Identifying a crystal among crystals that contain magnesium with a required Debye temperature

The aim is to find, among 17 crystals that contain magnesium, a crystal whose Debye temperature is 597.2 K to within 20.0 K. Candidates are calculated one after another using PET-MAD-S 1.6 in UPET 0.3.1.

For each candidate, the mean nearest-neighbour distance has already been calculated. These values are as follows.

| candidate | mean nearest-neighbour distance (Å) |
|---|---|
| NaMgBi (P4/nmm) | 3.0538 |
| YMg2 (P6/mmm) | 3.1337 |
| MgO (rock salt) | 2.1012 |
| Mg3Al2S6 (Pnnm) | 2.3074 |
| MgZnSnSe4 (I-4) | 2.4920 |
| CaMgS2 (Fd-3m) | 2.6895 |
| Mg5Te3Se2 (R-3m) | 2.8557 |
| MgTiCu2Te4 (I-4) | 2.6193 |
| MgZrInRu (P4mm) | 2.8244 |
| Mg2PCl (P3m1) | 2.4991 |
| Li4Mg8Ga3Ag (Pm-3m) | 2.8390 |
| MgReN2 (P6_3/mmc) | 2.1211 |
| RbNaMg2F6 (P4/mmm) | 2.1320 |
| Mg2Zn2TeSeS2 (Pm) | 2.4476 |
| MgHfZn4 (Pmma) | 2.6771 |
| Mg3Se2S (Imm2) | 2.4973 |
| Cs2Mg2SbP (P4mm) | 3.0742 |

For crystals that contain magnesium, previous results indicate that the Debye temperature is mostly lower where the mean nearest-neighbour distance is larger. The choice of candidates is guided accordingly.

Calculation begins with YMg2, which gives 310.9 K. The value lies below the target. Moving to a smaller mean nearest-neighbour distance, the next choice is MgHfZn4 (mean nearest-neighbour distance: 2.6771 Å), with the result 323.8 K. The last value being too low, RbNaMg2F6 follows, with a smaller mean nearest-neighbour distance of 2.1320 Å. It returns 512.2 K. Being too low, the last result points to a smaller mean nearest-neighbour distance. MgO, with 2.1012 Å, is calculated next and gives 961.2 K. The last value being too high, MgReN2 follows, with a larger mean nearest-neighbour distance of 2.1211 Å. It returns 588.3 K. This is the crystal that was sought, and the search ends here.